Exercise: at which strain along [1-100] under uniaxial stress does the volume per atom of Sr3Ta2O8 (R-3m) reach 15.888 Å³, within 0.020 Å³? We answer this with calculations using r2SCAN in VASP 6.6.1. Calculations are available only at -2, -1, 0, +1 and +2 %.

The first run is at 0 %. It gives 15.820 Å³. The value so far is too low. We know that stretching a crystal usually gives it more volume. So the next setting is +2 %, on the side this points to. It gives 16.011 Å³.

A linear estimate from the last two runs gives about +0.7 %. The nearest available setting is +1 %. There we get 15.897 Å³. That is within the tolerance, and no further run is needed.